Finding the share of Se replaced by S that gives MgZn2CdSe4 (Cm) a chosen lattice parameter b

The question here is at which share of Se replaced by S the lattice parameter b of MgZn2CdSe4 (Cm) reaches 3.946 Å, within 0.010 Å. We answer it with LDA calculations in CP2K. Keep in mind that runs are possible only at 0, 25, 50, 75 and 100 %, and at no other setting.

The first run is at 0 %, and it gives 4.077 Å. Starting at the edge of the available settings gave a value above what we want. Nothing lies past that edge, so the search can only continue inward, with 25 %. That run gives 4.037 Å. The linear estimate from the last two runs is about 82 %. We take 75 %, the nearest setting we have, which gives 3.951 Å. That is within the tolerance of the target, so the search ends here.